We want the density of Al2CS (P3m1) to come to 2.63 g/cm³, give or take 0.01 g/cm³, by changing the biaxial strain in the (11-20) plane. Each run is a calculation with MACE-MPA-0 in MACE 0.3.16. Only the following settings are available for runs: -2.4, -1.6, -0.8 and 0 %.

At -2.4 %, the starting point, the result is 2.69 g/cm³. The value so far is too high. Since stretching a crystal usually lowers its density, the next setting should be -1.6 %. The run at -1.6 % gives 2.66 g/cm³. Drawing a straight line through the last two results, we expect the target near -0.80 %. We run at -0.8 %, the closest setting available, and obtain 2.63 g/cm³. Since this is within the tolerance, the search is finished after three runs.